# Dependence of the mean nearest-neighbour distance of Al2GaB2N5 (R3m) on strain along [0001] under uniaxial stress

The strain along [0001] under uniaxial stress required for the mean nearest-neighbour distance of Al2GaB2N5 (R3m) to reach 1.7115 Å, within a tolerance of 0.0010 Å, is located by a series of SevenNet-l3i5 runs in SevenNet. The search was confined to the discrete settings -3.6, -2.4, -1.2 and 0 %.

An initial run at -3.6 % yields 1.6917 Å.

-1.2 % was tried next, because the value so far was too low and stretching a crystal usually moves its atoms apart. It gave 1.7048 Å.

Linear estimation based on the last two runs gives a setting of about 0.0 %. The run at 0 %, the closest available, results in 1.7120 Å.

The tolerance is therefore satisfied, and the search was completed after three runs.